Finding the thickness of a film with (100) faces that gives NiRu5 (Pmn2_1) the wanted mean nearest-neighbour distance

The aim here is to find the thickness of a film with (100) faces at which NiRu5 (Pmn2_1) has a mean nearest-neighbour distance of 2.542 Å, within 0.003 Å. The calculations use PET-OMat-S in UPET. The available runs cover 4.1, 5.4, 6.8 and 8.1 Å, and nothing in between or beyond.

The first run, at 5.4 Å, gives 2.520 Å. That is too low, and one run doesn't show which way to go, so a second run follows at 4.1 Å. It gives 2.468 Å. That moved away from the target, so we switch to the other side and try 6.8 Å, which gives 2.537 Å. The last step went the right way but not far enough, so the next run goes further, to 8.1 Å. It gives 2.544 Å. This lands within the tolerance around the target of 2.542 Å, so no further runs are needed.